Target: formation energy = -0.544 eV/atom ± 0.040 eV/atom. Candidates: 10 crystals of space group P4/mmm that contain bismuth. Method: r2SCAN in VASP, one candidate per run.

The table lists the mean nearest-neighbour distance of each candidate as obtained in earlier calculations.

| candidate | mean nearest-neighbour distance (Å) |
|---|---|
| BaPd2Bi2 | 2.976 |
| CsNb2BiO7 | 2.110 |
| KRu2BiO6 | 2.097 |
| Mg4PbBi2P2 | 2.699 |
| LiBi | 3.172 |
| RbRu2BiO6 | 2.109 |
| AuBi3 | 2.881 |
| ScBi2S4I | 2.776 |
| NaRu2BiO6 | 2.084 |
| KHf2BiS6 | 2.647 |

The choice is guided by earlier results for crystals of space group P4/mmm that contain bismuth, in which a larger mean nearest-neighbour distance was mostly accompanied by a higher formation energy. The first candidate is LiBi, with a formation energy of -0.410 eV/atom. The value is above the target, which calls for a smaller mean nearest-neighbour distance. BaPd2Bi2, at 2.976 Å, gives -0.568 eV/atom. The tolerance is met, and this crystal is the one looked for. The search took two runs.